# The share of Mo replaced by Pb at which Mo (bcc) attains a given lattice parameter a

The task is to find the share of Mo replaced by Pb that brings the lattice parameter a of Mo (bcc) to 3.1730 Å, within 0.0010 Å, with PBE calculations in Quantum ESPRESSO 7.5. Calculations are available only at 0, 1.85, 3.12 and 6.25 %.

A first calculation at 6.25 % gives 3.1909 Å. The first run, at the extreme end of the available settings, gives a value above the target, so only the settings on one side remain. The next is 3.12 %, which gives 3.1768 Å.

Drawn through the last two runs, a straight line meets the target at about 2.3 %. The next run is at 1.85 %, the nearest setting, and gives 3.1697 Å. The target of 3.1730 Å lies between the results for the neighbouring settings 1.85 % and 3.12 %, yet neither comes within the tolerance. The closer is 1.85 %, with 3.1697 Å, and a straight line between the two results reaches the target at about 2.4 %.